## Selecting a crystal from crystals that contain nitrogen by its mean nearest-neighbour distance

Among 10 crystals that contain nitrogen, I look for one whose mean nearest-neighbour distance is 2.15 Å within 0.01 Å. Each candidate gets its own PBEsol calculation in VASP 6.6.1. For every candidate, the mean atomic mass is known in advance and given below.

| candidate | mean atomic mass (u) |
|---|---|
| In8As4P3N (R3m) | 82.8 |
| Ga4SbN3 (P3m1) | 55.3 |
| NbV2N3 (P-3m1) | 39.5 |
| Sc3GaIn2N6 (R3) | 43.2 |
| ZrTiWN3 (P3m1) | 60.8 |
| ZrTiN2 (Cm) | 41.8 |
| VMoN2 (P-6m2) | 43.7 |
| Hf2CN (Imma) | 95.7 |
| Zr3N (P6_322) | 71.9 |
| GeSn2N4 (I-42d) | 52.3 |

Earlier results for crystals that contain nitrogen show that those with a higher mean atomic mass mostly have a larger mean nearest-neighbour distance. I use this to choose the next candidate.

1. First I calculate In8As4P3N and get 2.46 Å.
2. That is too high, so I take a crystal with a lower mean atomic mass next: VMoN2, whose mean atomic mass is 43.7 u. It gives 2.09 Å.
3. A straight line through the last two results puts the target at a mean atomic mass of about 50.0 u. Of the candidates left, GeSn2N4 comes nearest, with 52.3 u, and it gives 1.92 Å.
4. The result for GeSn2N4 moved away from the target, against the rule of thumb, so the mean atomic mass is not all that counts. I continue the search. A higher mean atomic mass should bring the value up, so ZrTiWN3 is chosen, with 60.8 u. Its result is 2.15 Å.

That matches the target of 2.15 Å within the tolerance, and I stop after four runs.